Which of 12 crystals of space group P-4m2 has a longitudinal speed of sound of 4.617 km/s, within 0.100 km/s? We calculate the longitudinal speed of sound one candidate at a time with r2SCAN in VASP.

For each candidate, the mean nearest-neighbour distance is known from earlier calculations and is shown below.

| candidate | mean nearest-neighbour distance (Å) |
|---|---|
| In2BiP | 2.69 |
| Ge3Sn | 2.53 |
| In4Sb3P | 2.75 |
| CdHgS2 | 2.55 |
| GaBAs2 | 2.22 |
| MgHgTe2 | 2.81 |
| ScInN2 | 2.12 |
| Al2GaInSb4 | 2.70 |
| AgGaS2 | 2.36 |
| In2PN | 2.30 |
| In3AgSb2Te2 | 2.81 |
| Cd2SeS | 2.58 |

Candidates are chosen using a trend seen in earlier results for crystals of space group P-4m2. Those with a larger mean nearest-neighbour distance mostly show a lower longitudinal speed of sound. First, ScInN2: the result is 6.319 km/s. This is too high, so the next candidate has a larger mean nearest-neighbour distance: Ge3Sn, with 2.53 Å. It gives 4.633 km/s. This crystal falls within the tolerance and is therefore the match. The search took two runs.